For Zr5HfN6 (P2/m), the biaxial strain in the (001) plane was sought at which the density equalled 8.25 g/cm³ to within 0.02 g/cm³. The density was calculated with PET-OMat-S using UPET. No settings other than -1.2, 0, +1.2 and +2.4 % could be used for the runs.

At +2.4 %, the initial calculation yielded 8.03 g/cm³.

The current value was too low, and because stretching a crystal usually lowers its density, the search turned to the side this implied. At 0 % the result was 8.25 g/cm³. The value was within the tolerance, so the search concluded after two runs.